The task is to find a crystal among 12 crystals that contain arsenic whose elastic constant C33 is 142 GPa. A deviation of 4 GPa is allowed. We calculate one candidate after another with PET-MAD-S 1.6 in UPET 0.3.1.

We start from known values. The table shows the mean nearest-neighbour distance of each candidate, taken from earlier calculations.

\begin{tabular}{lrr}
\hline
candidate & structure & mean nearest-neighbour distance (Å) \\
\hline
MgCd2AsP & P3m1 & 2.69 \\
NaScAg2As2 & P-62m & 2.75 \\
Al2SbAs & P4/mmm & 2.76 \\
Al2SbAs & P3m1 & 2.53 \\
Al2Ga3SbAs4 & R3m & 2.48 \\
GaTlAs2 & P4/mmm & 2.76 \\
NaAsNCl & R3m & 2.37 \\
AlGa2As2P & P3m1 & 2.41 \\
AlGa2As2N & I-4m2 & 2.25 \\
Y3AgAs2Te2 & P-4m2 & 2.81 \\
NaAsTeSe & R3m & 2.85 \\
MgSnAsP & R3m & 2.55 \\
\hline
\end{tabular}

Earlier data on crystals that contain arsenic help here. In these, the elastic constant C33 is mostly lower where the mean nearest-neighbour distance is larger. This tells us which candidate to try.

We begin with GaTlAs2, which gives 70 GPa.

The last result is too low. We therefore try NaAsNCl, whose mean nearest-neighbour distance of 2.37 Å is smaller. This gives 105 GPa.

The result is below the target. The next candidate should have a smaller mean nearest-neighbour distance. We take AlGa2As2N, whose mean nearest-neighbour distance is 2.25 Å. It gives 141 GPa.

The tolerance is met. We have found the crystal we were looking for.